Which of 15 crystals that contain silicon reaches a band gap of 1.849 eV, within 0.200 eV? To answer this, I computed the band gap of one candidate at a time with BLYP in VASP.

The mean nearest-neighbour distance of every candidate is known from earlier calculations and is given in the following table.

```
candidate,mean nearest-neighbour distance (Å)
HfSi2O6 (C222),1.671
ZrSiO4 (F-43m),1.696
TiSi2O6 (C222),1.657
SiGe (zinc blende),2.471
SiO2 (fluorite),2.002
ZrSiC2 (R3m),2.002
ZnFeCoSi (F-43m),2.552
Zr2TiSi2 (P4/mbm),2.632
ZrSi2O6 (C222),1.674
SiO2 (P3_221),1.629
HfSiO4 (F-43m),1.691
MgSiP2 (I-42d),2.368
SnSiO4 (F-43m),1.679
HfTiSi (P-62m),2.686
Si7Sn (P-43m),2.449
```

I chose candidates using a trend seen in earlier results for crystals that contain silicon: those with a larger mean nearest-neighbour distance mostly have a smaller band gap.

1. I started the search with HfSiO4, whose band gap came out as 4.762 eV.
2. Since the result is above the target, the next candidate was MgSiP2, with a larger mean nearest-neighbour distance of 2.368 Å. This gave 1.738 eV.

With this result inside the tolerance, I identified this crystal as the one sought.